Finding the biaxial strain in the (10-10) plane at which Sc2In (P6_3/mmc) reaches a target mean nearest-neighbour distance

Which biaxial strain in the (10-10) plane gives Sc2In (P6_3/mmc) a mean nearest-neighbour distance of 2.969 Å? We accept results within 0.003 Å. The calculations use VASP with r2SCAN. The available settings are -3.6, -2.4, -1.2 and 0 %. Runs at any other setting are not possible.

The first setting is 0 %. It gives 2.990 Å.

From physics we know that stretching a crystal usually moves its atoms apart. The current value is too high, so we move to -1.2 %. The result is 2.970 Å.

It is within the tolerance. So two runs were enough to reach the target.